The aim is to locate the pressure for which the shortest interatomic distance of InSb (zinc blende) comes to 2.64 Å within 0.02 Å, using PBEsol in the unnamed plane-wave code. The calculations can only be done at -2, -1, 0, 0.9, 4.5, 9, 15, 22.5 and 30 GPa, not at values in between.

Starting at 0 GPa, the calculation yields 2.82 Å. The value so far is too high, and since pressure usually brings the atoms closer together, the next setting to try is 9 GPa, which gives 2.69 Å. A linear estimate from the last two results points to roughly 12.46 GPa. Running at 15 GPa, the nearest setting to that, gives 2.63 Å. This is close enough to the target of 2.64 Å, and the search ends after three runs.